The aim here is to find at which biaxial strain in the (0001) plane the strain normal to the plane of Ta2N (P-31m) comes to -0.54 %, within 0.10 %. I answer this with r2SCAN calculations in the unnamed plane-wave code. Calculations can be carried out only at the following settings: -1.5, -0.75, +0.75 and +1.5 %.

I started the search at +1.5 %, which gave -1.17 %.

The value obtained so far was too low. Since a crystal that is stretched in a plane usually gets thinner across it, I chose -0.75 % as the next setting, which gave 0.68 %.

A linear estimate from the last two runs places the target near +0.73 %. I therefore ran at +0.75 %, the closest setting available, and obtained -0.59 %.

This lies within the tolerance around the target of -0.54 %, so I ended the search after three runs.